Finding the biaxial strain in the (0001) plane that gives MgZn3O4 (P3m1) the wanted volume per atom

The aim here is to find the biaxial strain in the (0001) plane at which the volume per atom of MgZn3O4 (P3m1) reaches 11.594 Å³, within 0.009 Å³. The calculations use LDA in SIESTA. The settings available for the runs were -1, -0.5, 0, +0.5 and +1 %, and no others.

Starting with 0 %, we get 11.519 Å³. The value so far is too low. Since stretching a crystal usually gives it more volume, the next setting should lie on the side that corrects this, so we try +1 %, which gives 11.598 Å³. The result is within the tolerance, so the search is complete after two runs in total.